A crystal with an ionisation energy of 5.55 eV, to within 0.20 eV, is to be found among 12 films that contain yttrium. Each candidate is calculated in turn with HSE06@PBE in GPAW 26.7.0. The crystal structures had been relaxed with r2SCAN before these calculations.

Earlier calculations provide the band gap of every candidate. The values are shown below.

\begin{tabular}{lrrr}
\hline
candidate & crystal structure & film & band gap (eV) \\
\hline
YAuO2(10-10) & P6\_3/mmc & 6.1 Å & 3.8 \\
Y2Si2O7(010) & P2\_1/c & 16.2 Å & 5.9 \\
YAuSn(110) & half-Heusler & 4.7 Å & 0.6 \\
YAsO4(001) & I4\_1/a & 11.1 Å & 5.8 \\
Y2HfO5(001) & Cmcm & 16.1 Å & 4.5 \\
YN(001) & rock salt & 12.3 Å & 1.4 \\
NaYS2(11-20) & R-3m & 4.0 Å & 4.1 \\
LaYO3(10-10) & R32 & 5.2 Å & 3.7 \\
CsYHgSe3(110) & Cmcm & 4.1 Å & 2.8 \\
Ba2YNbO6(110) & Fm-3m & 6.0 Å & 3.7 \\
YNbO4(001) & P2/c & 5.3 Å & 6.0 \\
LuYO3(11-20) & P3m1 & 7.3 Å & 4.3 \\
\hline
\end{tabular}

Among films that contain yttrium, a larger band gap has mostly been found together with a higher ionisation energy in earlier results, and the selection was guided accordingly. The search begins with Ba2YNbO6(110), which gives 6.15 eV. With the result too high, CsYHgSe3(110) is taken next, as its band gap of 2.8 eV is smaller. It gives 5.43 eV. The target of 5.55 eV is matched within the tolerance by this crystal, and the search was closed after two runs.